Finding the share of Ga replaced by Al at which Ga3In3AsP5 (Cm) reaches a wanted lattice parameter b

This search targets a lattice parameter b of 7.062 Å (within 0.001 Å) for Ga3In3AsP5 (Cm), varying the share of Ga replaced by Al. All runs use PBE in VASP. Runs can be performed at 0, 33.3, 66.7, 83.3 and 100 %, but not at any intermediate setting.

The first calculation, at 100 %, yields 7.054 Å.
The first run used an end setting of the range and gave a value that is too low, so only settings on one side remain. We therefore continue with 83.3 %, which gives 7.055 Å.
The trend is right but the step was too short, so we run at 66.7 % and get 7.057 Å.
Drawing a straight line through the latest two points puts the target near 25 %. At 33.3 %, the closest setting, the result is 7.059 Å.
Going further in the same direction, to 0 %, yields 7.062 Å.
This lies within the tolerance, which completes the search.